For Ti2O3 (R-3c), the share of Ti replaced by Al is adjusted until the calculated lattice parameter c lies within 0.050 Å of 13.142 Å. All runs use SevenNet-l3i5 in SevenNet. Calculations are available only at the following settings: 0, 25, 50, 75 and 100 %.

A first calculation at 50 % returns 13.381 Å. Since the result lies above the target and one run fixes no direction, a further run is made at 25 %. It yields 13.688 Å. The linear estimate based on the last two runs is 69 %. At 75 %, the nearest setting available, the result is 13.299 Å. From the last two runs a linear estimate gives about 95 %, so the next run is at 100 %, the nearest setting to it. It returns 13.120 Å. The result lies within the tolerance, so the search ends here.